Our task is to find, among 14 crystals that contain magnesium, a crystal with a formation energy of -2.4264 eV/atom, within 0.1000 eV/atom. Each candidate gets its own r2SCAN calculation in VASP 6.6.1. Earlier calculations already give the mean nearest-neighbour distance of each candidate, so we list them here.

| candidate | structure | mean nearest-neighbour distance (Å) |
|---|---|---|
| Mg2CdWO6 | Imm2 | 1.929 |
| Mg2SiO4 | I-42d | 1.732 |
| Mg3Zn3Se4S2 | Pmn2_1 | 2.430 |
| Mg6AgSb | Amm2 | 2.931 |
| Mg2PbSe3 | P-3m1 | 2.808 |
| Mg6WSeO12 | R-3 | 1.903 |
| MgPb2Te2Se | I4/mmm | 2.867 |
| MgZnCd2Te4 | Cm | 2.736 |
| Mg2TeSe | R-3m | 2.825 |
| Mg3Be3Cd2S8 | Cmm2 | 2.289 |
| MgHg3O4 | Pmmm | 2.210 |
| MgZnAg | Cmcm | 2.617 |
| MgHgSe2 | R3m | 2.603 |
| Ca2MgSe3 | Immm | 2.840 |

We lean on a trend from earlier results. In crystals that contain magnesium, the ones with a larger mean nearest-neighbour distance mostly show a higher formation energy, and that tells us where to look. We begin with Mg2TeSe and get -1.1868 eV/atom. Too high. We move to a smaller mean nearest-neighbour distance and take MgHg3O4, whose mean nearest-neighbour distance is 2.210 Å. It gives -0.8504 eV/atom. For MgHg3O4, the value drifts away from the target, which tells us mean nearest-neighbour distance is not the only thing that counts. We carry on with the search. Since we're above the target, we try Mg2SiO4, with its smaller mean nearest-neighbour distance of 1.732 Å. It gives -3.0691 eV/atom. If we draw a straight line through the last two points, the target sits near a mean nearest-neighbour distance of 1.870 Å. The closest remaining candidate is Mg6WSeO12, at 1.903 Å, and it gives -2.4810 eV/atom. This crystal fits -2.4264 eV/atom, and the search ends here after four runs.